Which of 10 crystals of space group P31m has an elastic constant C33 of 210.98 GPa, to within 10.00 GPa? I answer it with SevenNet-0 in SevenNet, one candidate after another.

From earlier calculations, the candidates have the following values of mean nearest-neighbour distance.

| candidate | mean nearest-neighbour distance (Å) |
|---|---|
| Al3GaIn2P5N | 2.25 |
| Ta4CN | 2.17 |
| Hg6Te3SeS2 | 2.68 |
| Al5GaAs2N4 | 2.00 |
| HfWN | 2.16 |
| PtPb2 | 2.86 |
| GaIn5As2N4 | 2.22 |
| Cd6Te3SeS2 | 2.67 |
| Na2SeO | 2.16 |
| Ga6AsN5 | 2.02 |

The choice follows a trend from earlier results for crystals of space group P31m: a larger mean nearest-neighbour distance mostly comes with a lower elastic constant C33. Cd6Te3SeS2 goes first, at 60.64 GPa. Too low, so I move to a smaller mean nearest-neighbour distance. Al3GaIn2P5N has 2.25 Å and comes out at 131.90 GPa. The result falls short, so a crystal with a smaller mean nearest-neighbour distance comes next. For Ga6AsN5 (2.02 Å) I get 207.44 GPa. That is within the tolerance, so this is the crystal the search was for.